## A crystal with a chosen bulk modulus among crystals of space group I4/mmm that contain oxygen

Which of 11 crystals of space group I4/mmm that contain oxygen has a bulk modulus of 63.5 GPa, within 4.0 GPa? We calculate the bulk modulus for one candidate at a time, using PBEsol in VASP 6.6.1. The table below lists the volume per atom of each candidate. These values come from earlier calculations.

```
candidate,volume per atom (Å³)
Ca4Sb2O,24.91
K2SrNb2O7,14.24
Cs2Rb2Br2O,39.77
Mg6HgO7,10.40
Y2SeO2,17.16
Cs2HgO2,27.77
Cs2NiO2,25.38
Ba2ZrO4,16.78
Rb2HgO2,24.09
K2HgO2,21.13
Na2HgO2,15.43
```

The choice was guided by earlier results for crystals of space group I4/mmm that contain oxygen. In that group, those with a larger volume per atom mostly have a lower bulk modulus.

For K2SrNb2O7, the first candidate, we get 103.2 GPa.

Since the result is too high, we look for a larger volume per atom. K2HgO2 has 21.13 Å³. Its result is 32.2 GPa.

A straight line through the last two results puts the target at a volume per atom of about 18.09 Å³. Of the crystals left, Y2SeO2 comes closest, at 17.16 Å³. It gives 90.4 GPa.

The search ends here without a match. From the results so far and the search rule, the wanted crystal should have a volume per atom between 17.16 Å³ and 21.13 Å³. None of the untried candidates has a volume per atom in this range. The closest result was that of Y2SeO2, with 90.4 GPa.